The volume per atom of MnNiO2 (P2/m) should come to 10.824 Å³, within 0.040 Å³. Calculations in UPET 0.3.1 with PET-OMat-S show at which biaxial strain in the (001) plane this happens. Runs are possible only at -3, -1.5, 0, +1.5 and +3 %.

We start at 0 % and get 10.467 Å³. The value so far is too low. Since stretching a crystal usually gives it more volume, the next run uses +1.5 %. It gives 10.650 Å³. A linear estimate places the target at about +2.9 %. Since +3 % is the nearest available setting, the next run uses it and gives 10.842 Å³. That is within the tolerance. The search ends after three runs.

All runs described above appear here in the order of their execution.

| strain (%) | volume per atom (Å³) |
|---|---|
| 0 | 10.467 |
| 1.5 | 10.650 |
| 3 | 10.842 |